For MgO (rock salt), the aim is a lattice parameter a of 4.227 Å, within 0.001 Å. The share of Mg replaced by Cu is varied, and each setting is calculated with MACE-MPA-0 in MACE 0.3.16. Runs can be carried out at 0, 25, 50, 75 and 100 %, and at no other setting.

At 75 %, the first calculation gives 4.237 Å. The result lies above the target. A single run gives no direction, so the next run is at 50 %. This yields 4.246 Å.

The value went in the wrong direction. The next run, at 100 %, lies on the other side and gives 4.227 Å. This lies within the tolerance of the target, and the search ends.